### Mean nearest-neighbour distance of LaInPdO4 (I4mm) as a function of pressure

We want to know the pressure at which LaInPdO4 (I4mm) has a mean nearest-neighbour distance of 2.155 Å, to within 0.003 Å. The runs below were done with PBE in Quantum ESPRESSO 7.5. Calculations are available only at the following settings: 0, 4, 8 and 16 GPa.

A first calculation at 0 GPa yields 2.170 Å.
The value so far is too high. Since pressure usually brings the atoms closer together, the next run moves to 8 GPa, which gives 2.142 Å.
Drawing a straight line through the last two results, we expect the target at about 4.3 GPa. The run at 4 GPa, the nearest setting we can use, gives 2.155 Å.
The result lies within the tolerance, and no further runs are needed.